Searching films with (100) faces for a given ionisation energy

The question is which of 8 films with (100) faces reaches an ionisation energy of 4.557 eV, give or take 0.040 eV. Each candidate gets its own rev-vdW-DF2 calculation in CP2K. The geometries come from an earlier relaxation with r2SCAN. Earlier calculations give us the band gap for each candidate, listed here:

| candidate | crystal structure | film | band gap (eV) |
|---|---|---|---|
| AlInTl2Se4(100) | I-42m | 12.0 Å | 0.85 |
| In3As2P(100) | I-4m2 | 8.5 Å | 0.87 |
| Sn4PbTe4Se(100) | I4/mmm | 8.8 Å | 0.47 |
| BaMgSi(100) | P4/nmm | 4.6 Å | 0.25 |
| SrAgSF(100) | P4/nmm | 8.1 Å | 0.80 |
| ZrSe2(100) | Pca2_1 | 6.7 Å | 0.85 |
| Ag2HgSiTe4(100) | I-42m | 6.3 Å | 1.03 |
| Al4GaSb5(100) | Imm2 | 8.7 Å | 0.78 |

Here's a helpful pattern: among films with (100) faces, the band gap and the ionisation energy tend to rise together. A larger band gap mostly means a higher ionisation energy.

Starting with In3As2P(100), the result is 4.988 eV. Too high. Next is Al4GaSb5(100), whose band gap is smaller at 0.78 eV, and it gives 4.912 eV. The value being too high, the search turns to Sn4PbTe4Se(100), which has a smaller band gap (0.47 eV). Its calculated value is 4.573 eV. So the search stops here: this crystal is the one, found after three runs.